At which biaxial strain in the (0001) plane does the mean nearest-neighbour distance of ZrTe2 (CdI2 type) reach 2.9008 Å, within 0.0007 Å? I answer this with PBE+D3(BJ) calculations in VASP. I can give results for 0, +0.75, +1.5 and +2.25 % only, since these are the settings at which runs are possible.

The run at 0 % comes first and gives 2.8873 Å.

The value so far is too low. Since stretching a crystal usually moves its atoms apart, I moved to +1.5 %, which gave 2.8963 Å.

A linear estimate from the last two runs puts the target near +2.25 %, so I run at +2.25 %, the closest available setting. It gives 2.9009 Å.

This falls within the tolerance, so I ended the search.